The exercise asked which of 13 crystals that contain zinc had a formation energy of -2.11 eV/atom, within 0.08 eV/atom. The formation energy was calculated with PBE+D3 in SIESTA, one candidate at a time.

Before the search, we gathered the volume per atom of each candidate from earlier calculations:

| candidate | structure | volume per atom (Å³) |
|---|---|---|
| Zn2TeSe | P3m1 | 26.42 |
| MgZn4Te5 | R3m | 30.14 |
| Zn4Si2GeSnN8 | P1 | 11.60 |
| MgZn3Se4 | Cm | 24.10 |
| ZnS | wurtzite | 19.88 |
| MgZnPF | P-6m2 | 17.55 |
| K4ZnAsP | R3m | 35.07 |
| ZnHg4Te5 | I-4m2 | 34.68 |
| ZnCdP2O6 | R3 | 14.28 |
| ZnAl2O4 | spinel | 9.67 |
| MgZn2CdTe4 | P-4m2 | 31.00 |
| MgZn2CdSi2O8 | C2/m | 10.41 |
| Zn3CdP8 | C222 | 19.55 |

The choice was guided by earlier results for crystals that contain zinc: among them, a larger volume per atom mostly came with a higher formation energy.

We began with MgZn4Te5 and obtained -0.40 eV/atom.

Being too high, the result led to the choice of MgZn2CdSi2O8, a crystal with a smaller volume per atom of 10.41 Å³, which yielded -2.11 eV/atom.

This crystal met the target within the tolerance, and the search ended after two runs.